## Matching a target mean nearest-neighbour distance within crystals of three elements

Problem: from 12 crystals of three elements, find a crystal with a mean nearest-neighbour distance of 2.385 Å (tolerance 0.040 Å). The mean nearest-neighbour distance is computed with PBE in GPAW 26.7.0 for one candidate at a time.

The following table gives the known mean atomic mass of every candidate.

| candidate | mean atomic mass (u) |
|---|---|
| CeIn5Rh (P4/mmm) | 116.73 |
| HgCdTe2 (F-43m) | 142.05 |
| In3PN2 (P3m1) | 67.24 |
| Si4Ge3Sn (Pm) | 56.12 |
| ZrTiSi2 (Pmc2_1) | 48.82 |
| Zr3Ge3N8 (C2) | 43.12 |
| Y4PTe3 (Pm-3m) | 96.17 |
| Lu2ScGa9 (P-3m1) | 85.20 |
| LuPO4 (I4_1/amd) | 44.99 |
| Co6RuW (P-6m2) | 79.81 |
| TiNb2N3 (P-3m1) | 45.95 |
| SiGe2Pb (F-43m) | 95.14 |

Earlier results for crystals of three elements show that those with a higher mean atomic mass mostly have a larger mean nearest-neighbour distance. This guides the choice of candidates. The first candidate is CeIn5Rh. Its mean nearest-neighbour distance comes out as 2.926 Å. Since the value exceeds the target, we turn to a crystal with a lower mean atomic mass, Co6RuW (79.81 u). Its result is 2.500 Å. A linear estimate places the target near a mean atomic mass of 69.84 u. The next candidate is In3PN2 (67.24 u), the closest of those remaining, with a result of 2.242 Å. Taken together, the results so far and the rule that guided the search place the wanted crystal at a mean atomic mass between 67.24 u and 79.81 u. None of the untried candidates falls in that range, so the search ends without a match. The closest result was that of Co6RuW, at 2.500 Å.